The goal is the biaxial strain in the (001) plane that brings the density of BaMg2Pb2 (P4/nmm) to 6.761 g/cm³, within 0.009 g/cm³. We calculate with PBEsol in VASP. The data set contains runs at -0.75, 0, +0.75 and +1.5 % only.

The search begins at 0 %, which gives 6.692 g/cm³.

The current value is too low, and stretching a crystal usually lowers its density. The search therefore continues with -0.75 %, where it finds 6.756 g/cm³.

The target, 6.761 g/cm³, is reached within the tolerance, and the search stops.